The question is at which biaxial strain in the (001) plane the mean nearest-neighbour distance of RbBr (CsCl type) comes to 3.4209 Å, within 0.0030 Å. It is settled by LDA calculations run in ABINIT 10.8.3. Calculations are available at -2, -1, 0, +1 and +2 % and at no other settings.

The first run, at 0 %, gives 3.4356 Å. Stretching a crystal usually moves its atoms apart. With the current value too high, that points to -1 %, which gives 3.4191 Å. The search ends with this run, as the result lies within the tolerance. Between the runs, exactly 3.4209 Å corresponds to about -0.89 %.